Among 8 films with (11-20) faces, the aim is one with a maximum atomic spin moment of 3.8 μB, give or take 0.1 μB. The maximum atomic spin moment is calculated with PBE in CP2K for one candidate after another. Structural relaxation was done beforehand, with PBEsol. Previous calculations supply the density of states near the Fermi level for all of the candidates, collected here.

| candidate | crystal structure | film | DOS within 0.2 eV of the Fermi level (states/eV per atom) |
|---|---|---|---|
| SrMn2As2(11-20) | P-3m1 | 5.9 Å | 0.587 |
| FePt(11-20) | R-3m | 5.4 Å | 0.909 |
| TiCrSb2(11-20) | P-3m1 | 6.1 Å | 0.611 |
| CoNiCu(11-20) | P3m1 | 6.2 Å | 1.048 |
| HfTiN2(11-20) | P-6m2 | 8.9 Å | 0.713 |
| NiCu(11-20) | WC type | 6.2 Å | 1.047 |
| CrSb(11-20) | NiAs type | 7.9 Å | 0.530 |
| Co3Ge2(11-20) | P-6m2 | 3.9 Å | 1.255 |

Guided by earlier results for films with (11-20) faces, the search relies on the finding that those with a higher density of states near the Fermi level mostly show a smaller maximum atomic spin moment.

The search starts with FePt(11-20), which gives 3.2 μB. Since the value is below the target, TiCrSb2(11-20) follows, its density of states near the Fermi level of 0.611 states/eV per atom being lower. It returns 3.8 μB. That matches the target of 3.8 μB, so this crystal is the one sought.